Which of 10 films that contain strontium has a surface energy of 0.482 J/m², within 0.030 J/m²? We calculate the surface energy for one candidate at a time, with MACE-MPA-0 in MACE 0.3.16.

We already have the mean nearest-neighbour distance for all candidates from earlier calculations. They are listed below.

```
candidate        crystal structure    film  mean nearest-neighbour distance (Å)
SrLaGaO4(100)                 I4mm   5.8 Å                                 2.09
BaSrZr2O6(100)               I-42m   8.7 Å                                 2.17
Ba2SrSi6(010)                 C2/m   6.0 Å                                 2.69
SrTa2O6(11-20)               P-31m   5.3 Å                                 1.96
BaSrBi(100)                   Imm2  10.3 Å                                 3.51
Sr2NbRuO6(100)                I4/m   8.4 Å                                 2.07
Sr2Pb3(100)                 P4/mbm  16.9 Å                                 3.27
Sr3CrN3(0001)               P6_3/m   7.9 Å                                 2.13
Sr2CoReO6(100)                I4/m   5.6 Å                                 1.95
SrIn2SbP(11-20)             P6_3mc   4.4 Å                                 2.73
```

Earlier results hold a useful hint for films that contain strontium. Those with a larger mean nearest-neighbour distance tend to have a lower surface energy. So the mean nearest-neighbour distance guides the search. We start with BaSrZr2O6(100). The result is 1.030 J/m². This lies above the target. So we move to a larger mean nearest-neighbour distance. Sr2Pb3(100) has 3.27 Å and gives 0.477 J/m². With this crystal the search is complete.